Matching a wanted volume per atom within crystals of space group P4/mmm

Among 16 crystals of space group P4/mmm, we look for a volume per atom of 52.1 Å³ within 1.0 Å³, calculating one candidate after another with PET-OMat-S+D3(BJ) in UPET 0.3.1.

The known mean atomic mass of all candidates is listed in the following table.

| candidate | mean atomic mass (u) |
|---|---|
| BaHf2PbO6 | 79.8 |
| Na2CaOF2 | 23.3 |
| Ba2ZrPbO6 | 66.9 |
| Ba4Sn5PbO15 | 63.6 |
| CsRbPb2Cl6 | 84.5 |
| CsRbSr2I6 | 115.5 |
| K2MgNiF6 | 27.5 |
| YAl2InN4 | 39.2 |
| Rb2SnPbBr6 | 97.6 |
| K2SrH2Br2 | 46.8 |
| BaSrZr2O6 | 50.3 |
| K5PH2 | 28.6 |
| YSc2AlN4 | 32.7 |
| YBi2ClO4 | 75.8 |
| LuBi2BrO4 | 92.1 |
| Ba2InBiO6 | 69.4 |

The choice is guided by earlier results for crystals of space group P4/mmm: where the mean atomic mass is higher, the volume per atom is mostly larger as well.

The first result, for Ba2ZrPbO6, is 15.5 Å³. Since the value is below the target, we turn to CsRbSr2I6, with a higher mean atomic mass of 115.5 u. It returns 51.5 Å³. With this, the crystal that was looked for is found.